Finding a crystal of the right shear modulus among crystals that contain nitrogen

The question is which of 14 crystals that contain nitrogen has a shear modulus of 159.14 GPa to within 5.00 GPa. The shear modulus is obtained candidate by candidate from HSE06 calculations in the unnamed code.

Earlier calculations provide the mean nearest-neighbour distance for each of the candidates, which we collect in the table below.

| candidate | mean nearest-neighbour distance (Å) |
|---|---|
| HfTa3CN3 (Pm-3m) | 2.22 |
| Ti3GeN4O2 (P1) | 1.81 |
| Ca3MgC4N8 (R-3m) | 1.51 |
| Sc3AlN4 (P-43m) | 2.00 |
| In3BN4 (P-43m) | 1.83 |
| ZrCuN2 (P3m1) | 2.03 |
| CdWN2 (P6_3/mmc) | 2.19 |
| ZrHf3N4 (P4/mmm) | 2.25 |
| ZrTaN2 (Pmma) | 2.23 |
| AsNO (I2_12_12_1) | 1.73 |
| TiGeN2O (Cc) | 1.79 |
| TiGe3N4O2 (P1) | 1.79 |
| MgTiN2 (P3m1) | 2.02 |
| Ti3N2 (R-3m) | 2.08 |

For crystals that contain nitrogen, earlier results indicate that the mean nearest-neighbour distance and the shear modulus mostly rise together, with a larger mean nearest-neighbour distance going with a higher shear modulus. We let this guide the search. Beginning with Sc3AlN4, we find a shear modulus of 56.12 GPa. As this falls short, the next choice is ZrHf3N4, whose mean nearest-neighbour distance of 2.25 Å is larger, and its result is 162.03 GPa. The search is thus finished after two runs, since this crystal is the one we set out to find.